The formation energy of crystals that contain gallium and selection of a candidate with the target value

A crystal with a formation energy of -2.4984 eV/atom, within 0.0900 eV/atom, was searched for among 10 crystals that contain gallium. To this end, the formation energy was computed with the unnamed code, using PBE, for one candidate at a time. For each candidate, the mean atomic mass is already known and is given in the table below.

```
candidate,structure,mean atomic mass (u)
Ga3InN4,P3m1,48
GaAg2Sn,P-6m2,101
Al2Ga3InN6,C2/m,38
Al4Ga4Si3GeO20,P1,27
Ga7Sb3As2P2,P1,76
BeAlGaO4,P2_1/m,24
AlGaIn2AsP3,Cm,62
GaInTe2,P4/mmm,110
Sc2Ga2InN5,Cm,41
Ga4In4AsP7,Pm,64
```

Candidates were selected with the help of earlier results for crystals that contain gallium, which show that a higher mean atomic mass mostly coincides with a higher formation energy.

The calculation for GaInTe2, chosen as the first candidate, yielded -0.2406 eV/atom. The result lay above the target. Accordingly, a candidate with a lower mean atomic mass was selected, namely Al2Ga3InN6 (38 u), which gave -0.2391 eV/atom. The value for Al2Ga3InN6 runs against the assumed trend and lies further from the target, which shows that more than the mean atomic mass is involved. Further candidates were considered. A crystal with a lower mean atomic mass was required, since the result was too high. For BeAlGaO4, with 24 u, the calculation yielded -2.4609 eV/atom. Since this result lies within the tolerance, the search was concluded with this crystal.